The biaxial strain in the (001) plane is sought at which La8Se3S3N4 (Pm) has a density of 5.83 g/cm³, with a tolerance of 0.01 g/cm³. Calculations with PBEsol in VASP decide the question. Runs can be performed at -2.25, -1.5, -0.75 and 0 %, and at no other setting.

A first calculation at 0 % returns 5.68 g/cm³. The setting −1.5 % is chosen next, since the value so far is too low and stretching a crystal usually lowers its density. The calculation at −1.5 % gives 5.78 g/cm³. From the last two runs a linear estimate gives about −2.25 %, so the next run is at −2.25 %, the nearest setting to it. It returns 5.83 g/cm³. The result lies within the tolerance, so the search ends here.